Among 10 crystals of space group P-42m, we looked for one with a minimum direct gap of 0.46 eV, allowing 0.10 eV, and evaluated the candidates one by one with PBEsol in GPAW. The table below lists the volume per atom of each candidate, as known from earlier calculations.

\begin{tabular}{lr}
\hline
candidate & volume per atom (Å³) \\
\hline
ZrHf2TiO8 & 10.66 \\
ZrHf3S8 & 19.80 \\
ZrHf3Se8 & 23.01 \\
Al2GaInP4 & 21.65 \\
AlGa6InN8 & 12.06 \\
Si14GeSn & 21.02 \\
Al2GaInSb4 & 30.23 \\
TaNbCu6S8 & 20.14 \\
Cu2HgI4 & 32.47 \\
ZrHf3O8 & 10.94 \\
\hline
\end{tabular}

The choice is guided by earlier results for crystals of space group P-42m, in which a larger volume per atom mostly came with a smaller minimum direct gap.

A first calculation for ZrHf3S8 yields a minimum direct gap of 0.77 eV.

The value is above the target, and the next candidate therefore has a larger volume per atom. For Al2GaInP4, with 21.65 Å³, the result is 1.52 eV.

The outcome for Al2GaInP4 runs against the rule of thumb, showing that the volume per atom does not account for everything. The search continued. Since the result is too high, we chose Al2GaInSb4, whose volume per atom is larger at 30.23 Å³, and obtained 0.48 eV.

That is close enough to the target, 0.46 eV, and the search ends with this crystal after three runs.